Looking through crystals of space group I-42d for the right formation energy

Here the task was to find, among 10 crystals of space group I-42d, a crystal with a formation energy of −3.1208 eV/atom (tolerance 0.0600 eV/atom). We worked through them one by one with SCAN+rVV10 calculations in VASP. This was the mean atomic mass we already knew for each candidate:

\begin{tabular}{lr}
\hline
candidate & mean atomic mass (u) \\
\hline
SiS2 & 30.74 \\
SiPbP2 & 74.31 \\
CdPbAs2 & 117.36 \\
Al2CO & 20.49 \\
SiO2 & 20.03 \\
CdSiP2 & 50.61 \\
Be2TeSe & 56.15 \\
SiTe2 & 94.43 \\
SiSnP2 & 52.19 \\
Mg2TeSe & 63.80 \\
\hline
\end{tabular}

Earlier work on crystals of space group I-42d had shown that a higher mean atomic mass mostly meant a higher formation energy, so we chose accordingly. We started with SiSnP2, which gave 0.0660 eV/atom. To bring the value down, the next pick had a lower mean atomic mass. It was SiO2, whose mean atomic mass was 20.03 u, and the result was −3.0958 eV/atom. That matched −3.1208 eV/atom, which made this the crystal we had been after.